Finding a crystal with a set volume per atom among crystals that contain palladium

This part of the report searches 11 crystals that contain palladium for one with a volume per atom of 13.82 Å³, within 0.10 Å³, and the volume per atom of each candidate is calculated in turn with AM05 in SIESTA. The table below lists the known mean atomic mass of all the candidates.

```
candidate,structure,mean atomic mass (u)
LiPd2Ge,Heusler,73
PdBiSe,P2_13,131
LiGa2Pd,Heusler,63
SrCaPd4P4,Cmmm,68
CuAgPdSn,Pmn2_1,99
CoPdSi4,R-3m,46
AgPd,P4/mmm,107
Pd3Si2,P-6m2,75
Ag2PdSnO4,I-4m2,63
HfPdSi,Pnma,104
NiPd3Si2Ge2,Pm,72
```

Among crystals that contain palladium, previous results suggest that when the mean atomic mass is higher, the volume per atom is mostly larger too, so this relation was used to select candidates. The first calculation was done for Ag2PdSnO4, and the result is 12.77 Å³. The result is too low, which points to a higher mean atomic mass. The next candidate is therefore LiPd2Ge, with a mean atomic mass of 73 u, and it gives 13.48 Å³. According to a straight line through the last two results, a mean atomic mass of about 78 u should meet the target. The closest of the remaining crystals is Pd3Si2, with 75 u, which gives 15.19 Å³. After three runs, the search ends without a match. Judging from the results so far and the rule that guided the search, the crystal we are looking for should have a mean atomic mass between 73 u and 75 u, yet none of the candidates still untried falls in that range. The closest result came from LiPd2Ge, with 13.48 Å³.